At what pressure does the minimum optical phonon frequency of TiTaAl2 (Pmmm) come to 90.23 cm⁻¹? A result within 0.80 cm⁻¹ is accepted, and each run is made with SevenNet-0 in SevenNet. It is assumed that runs are possible at 0, 1.5, 3 and 6 GPa and at no other settings.

At 0 GPa, the calculation yields 69.36 cm⁻¹.

At the first setting, which lies at one end of those available, the value is too low. It follows that the next candidate is 1.5 GPa. This run gives 81.10 cm⁻¹.

Drawing a straight line through the two most recent results places the target at about 2.7 GPa. The calculation is carried out at 3 GPa, the setting closest to this, giving 87.63 cm⁻¹.

Since the last step did not go far enough, 6 GPa is tried next, in the same direction. The result is 89.71 cm⁻¹.

Since this lies within the tolerance, no further run is needed.